At what biaxial strain in the (001) plane is the effective hole mass of WMoSe2S2 (Pm) equal to 0.92 mₑ, within 0.01 mₑ? PBE+D3(BJ) calculations in VASP give the answer. The search is limited to -1.5, 0, +1.5 and +3 %, as runs at other settings are not possible.

Starting at +3 % gives 0.64 mₑ. Starting at the extreme setting left a value that is too low. Every remaining setting lies on one side. The next run uses +1.5 % and gives 0.72 mₑ.

A straight line through the last two runs reaches the target at about -2.3 %. The nearest available setting is -1.5 %, which gives 0.92 mₑ. Close enough to the target. Search finished after three runs.